Among 15 crystals that contain indium, the one with a formation energy of −0.408 eV/atom, within 0.040 eV/atom, was sought by calculating one candidate after another with PBEsol in SIESTA.

The mean atomic mass, already known for each candidate, is listed in the following table.

```
candidate         structure  mean atomic mass (u)
In6As5P                P3m1                    91
ScInN2                Fd-3m                    47
InAu2PdSb              P3m1                   147
Y2ScInN4                R3m                    49
Al2InAsP2              P3m1                    51
GaInAsN                  Pm                    68
LaIn2                  Imma                   123
InAu2              P6_3/mmc                   170
AlGa4InN6                Cm                    42
Sc4AlGaIn4N10            Pm                    44
ScCrInC               P-6m2                    56
ZrInAu         half-Heusler                   134
In8CdPt                C222                   123
YInPd2              Heusler                   104
V3In3N8                  Pm                    44
```

Earlier results for crystals that contain indium show that those with a higher mean atomic mass mostly have a higher formation energy, and this guided the choice of candidates.

1. Starting with In8CdPt, the calculation yields −0.077 eV/atom.
2. Being too high, the result leads to In6As5P, a candidate with a lower mean atomic mass of 91 u. Its calculation gives −0.213 eV/atom.
3. The value is too high, which points to a crystal with a lower mean atomic mass, and GaInAsN, whose mean atomic mass is 68 u, yields −0.116 eV/atom.
4. The result for GaInAsN moved away from the target, against the rule of thumb, so the mean atomic mass is evidently not all that counts. The search goes on. To bring the value down, the search moves to a lower mean atomic mass and takes AlGa4InN6 (42 u), which gives −0.758 eV/atom.
5. The two most recent results, joined by a straight line, point to a mean atomic mass near 56 u, and ScCrInC, with 56 u the closest of those left, gives −0.319 eV/atom.
6. A linear estimate from the two latest results places the target near a mean atomic mass of 53 u, so Al2InAsP2, whose mean atomic mass of 51 u is the closest among those remaining, is next. It gives −0.390 eV/atom.

This is the crystal that was sought, and the search ends here.